## Finding the pressure that sets the volume per atom of Ga3AlAs4 (P-43m)

The target is a volume per atom of 22.10 Å³ for Ga3AlAs4 (P-43m), with a tolerance of 0.09 Å³. The pressure is varied, and each setting is calculated with GFN1-xTB in tblite. Only the values 0, 2, 4 and 6 GPa can be sampled in the calculations.

We start at 2 GPa. The result is 22.68 Å³.

The last value was too high. It is known that pressure lowers the volume per atom. This points to 4 GPa as the next setting. The run gave 22.08 Å³. At 4 GPa, the value is 22.08 Å³. This meets the target of 22.10 Å³. The search took two runs.